PET-MAD-S 1.6 calculations in UPET are used to find the biaxial strain in the (110) plane at which RhRu3 (Cu3Au type) has a mean nearest-neighbour distance of 2.63 Å, to within 0.01 Å. The available settings are 0, +1, +2 and +3 %, and no runs can be made at other values.

Starting at 0 %, the result is 2.68 Å.

With the first run at one end of the range and its value too high, there is only one direction left to search. +1 % comes next and yields 2.66 Å.

Continuing in the same direction to +3 % gives 2.63 Å.

That is near enough to 2.63 Å, so the search ends after three runs.